**A target net spin moment per atom sought within films with (001) faces**

From a set of 11 films with (001) faces, a crystal with a net spin moment per atom of 1.10 μB (tolerance 0.07 μB) is sought. The calculations are carried out with PBEsol in the unnamed code, for one candidate at a time. Previous calculations give the following values of the mean nearest-neighbour distance for the candidates.

```
candidate        crystal structure                     film  mean nearest-neighbour distance (Å)
Co2Ni2PtRu(001)                  –  10 Å, Ru at the surface                                 2.49
Co2Cu(001)                    P2/m                    6.1 Å                                 2.40
MnFeCo2(001)                     –   8 Å, Mn at the surface                                 2.37
Co2Ni2CuPt(001)                  –  10 Å, Cu at the surface                                 2.48
VCr2As2I2(001)                C2/m                   18.4 Å                                 2.55
VInO3(001)                    Pnma                    7.8 Å                                 1.95
Co3Se4(001)                   C2/m                   15.8 Å                                 2.30
Nb2Cu3O8(001)                  P-1                   17.3 Å                                 1.89
GaMo4Se8(001)                F-43m                    5.1 Å                                 2.44
HoBi(001)                rock salt                    6.3 Å                                 3.16
BaFe2Se3(001)                 Pnma                    8.9 Å                                 2.45
```

Previous results for films with (001) faces suggest that the net spin moment per atom is mostly larger when the mean nearest-neighbour distance is larger, and the candidates are chosen accordingly.

1. The initial calculation, for Co2Ni2CuPt(001), returns 0.87 μB.
2. Too low. The search turns to Co2Ni2PtRu(001), whose mean nearest-neighbour distance of 2.49 Å is larger, and finds 1.09 μB.

The result is within the tolerance, and the search ends with this crystal.